This part of the data set records a search for the biaxial strain in the (001) plane that brings the density of Cu3AsS4 (Pmn2_1) to 4.424 g/cm³, to within 0.010 g/cm³, using calculations with PBE in VASP 6.6.1. Because runs are possible only at -1.6, -0.8, 0, +0.8 and +1.6 %, any setting outside this list lies beyond what the data set can address.

At +0.8 %, the starting point, the calculation yields 4.318 g/cm³.

The value so far was too low, and since stretching a crystal usually lowers its density, the search moved to 0 %, which gave 4.368 g/cm³.

A linear estimate from the last two runs places the target near −0.90 %, so the next run is made at the nearest available setting, −0.8 %. It yields 4.419 g/cm³.

The result falls within the tolerance around the target 4.424 g/cm³, which ended the search after three runs.